The question was at which thickness of a film with (0001) faces the minimum direct gap of Rb3Sb (P6_3/mmc) reached 0.666 eV, within 0.010 eV. We answered it with PW91 calculations in SIESTA. The crystal structures had been relaxed with PBEsol before these calculations. We could run the calculations at 5.6, 11.1, 16.7 and 22.3 Å and at no other settings.

We started at 22.3 Å. The result was 0.528 eV. The first run sat at the edge of the available settings, and its value came out too low. That left one side to search. 11.1 Å came next and gave 0.673 eV. This lay within the tolerance of the target, so we stopped.